Here the aim is to find, among 8 crystals that contain tellurium, one with a density of states near the Fermi level of 0.77 states/eV per atom, within 0.04 states/eV per atom. The calculations use PBEsol in PySCF 2.15.1 and cover one candidate at a time. The structures used here come from an earlier relaxation with PBE. The mean atomic mass is already known for all candidates. It is given in the table below.

```json
[
  {"candidate": "PrSbTe (P4/nmm)", "mean atomic mass (u)": 130},
  {"candidate": "Sn3Te2 (P2_1/m)", "mean atomic mass (u)": 122},
  {"candidate": "Li2VTe2 (P-4m2)", "mean atomic mass (u)": 64},
  {"candidate": "Li2CrTe2 (P-4m2)", "mean atomic mass (u)": 64},
  {"candidate": "SmSbTe (P4/nmm)", "mean atomic mass (u)": 133},
  {"candidate": "Li2FeTe2 (P-4m2)", "mean atomic mass (u)": 65},
  {"candidate": "CaRuTeO2 (P4/mmm)", "mean atomic mass (u)": 60},
  {"candidate": "Li2TaTe2 (P-4m2)", "mean atomic mass (u)": 90}
]
```

Among crystals that contain tellurium, the mean atomic mass and the density of states near the Fermi level mostly rise together. So a higher mean atomic mass points to a higher density of states near the Fermi level. This guides the next choice. PrSbTe is the first candidate. Its density of states near the Fermi level is 3.71 states/eV per atom. Since this is too high, CaRuTeO2 is chosen next. Its mean atomic mass, 60 u, is lower. It gives 0.63 states/eV per atom. This falls short of the target. The next crystal, Li2VTe2, has a higher mean atomic mass of 64 u. Its result is 0.50 states/eV per atom. The result for Li2VTe2 moved away from the target. This goes against the rule of thumb. So the mean atomic mass is not all that counts. The search goes on. As the last result is too low, we move to Li2FeTe2, whose mean atomic mass is higher at 65 u, and obtain 0.78 states/eV per atom. So this crystal meets the target of 0.77 states/eV per atom. The search stops.